## Finding the pressure at which Zn4GaCdOs2 (R-3m) reaches a target lattice parameter c

Using VASP with PBE, we search for the pressure that gives Zn4GaCdOs2 (R-3m) a lattice parameter c of 21.3281 Å, accepting any result within 0.0400 Å of this value. Within the present set of calculations, the setting can take only the values 0, 4, 8 and 16 GPa, and values in between are not accessible.

Starting at 0 GPa, we obtain 21.6251 Å. As the current result is too high and pressure usually shortens the lattice parameters, the search continues on the side this indicates, with 4 GPa. That run gives 21.4236 Å. Since the previous step was in the right direction but too short, we proceed to 8 GPa, where the result is 21.2479 Å. No available setting meets the tolerance. The target of 21.3281 Å lies between the results for the neighbouring settings 4 GPa and 8 GPa, but neither comes close enough. The closer of the two is 8 GPa, with 21.2479 Å, and a straight line between the two results reaches the target at about 6.2 GPa.